We want the pressure at which NbNO (I4_1md) has an effective electron mass of 0.289 mₑ, to within 0.005 mₑ. To find it we run PBE in SIESTA at several settings. Runs are possible only at 0, 4, 8 and 16 GPa.

Starting point: 8 GPa, which gives 0.343 mₑ.

That is too high, and a single run does not tell us which way to go, so we make a second run at 16 GPa. It gives 0.292 mₑ. That is within the tolerance, so the search ends here.